Here the question is at what pressure the lattice parameter c of Na3CuI4 (R-3m) comes to 43.2557 Å within 0.0600 Å, and it is answered by PBEsol+U calculations run in the unnamed plane-wave code. At 0, 0.5, 1, 1.5 and 2 GPa, and at no other setting, runs could be performed.

The first run, at 0 GPa, gives 43.8665 Å.

It is known that pressure usually shortens the lattice parameters. With the current value too high, 0.5 GPa is chosen next and yields 43.5501 Å.

Joining the last two runs by a straight line gives an estimate of about 0.97 GPa, and the closest setting that can be used, 1 GPa, gives 43.2577 Å.

That is close enough to 43.2557 Å, and the search concludes after three runs.